### Search for an effective hole mass target among crystals of space group P-4m2

Among 9 crystals of space group P-4m2, a crystal is sought whose effective hole mass is 0.125 mₑ ± 0.030 mₑ. Candidates are calculated one by one with r2SCAN in GPAW. The geometries were taken from a prior relaxation with PBEsol. For each candidate, the band gap is available from earlier calculations. The values are these:

```
candidate  band gap (eV)
Si5Sn3               0.3
NaLiHgTe2            0.8
GaBP2                0.6
In2AsP               0.6
ZrSnC2               0.7
ZnBeS2               3.5
ScAlGa2N4            2.8
GaAlP2               1.9
ScInN2               1.6
```

For crystals of space group P-4m2, earlier results indicate that the effective hole mass is mostly larger where the band gap is larger. The search uses this as a guide. The first candidate is GaAlP2, with an effective hole mass of 0.296 mₑ. The result exceeds the target. The next candidate has a smaller band gap: ScInN2 (1.6 eV), giving 1.094 mₑ. The result for ScInN2 does not follow the rule of thumb and moves away from the target. The band gap alone does not govern the outcome. The search continues. Since the value lies above the target, GaBP2 is chosen for its smaller band gap of 0.6 eV. It yields 0.243 mₑ. The value is above the target, which calls for a smaller band gap. Si5Sn3, at 0.3 eV, gives 0.145 mₑ. This is the crystal sought. The search is complete after four runs.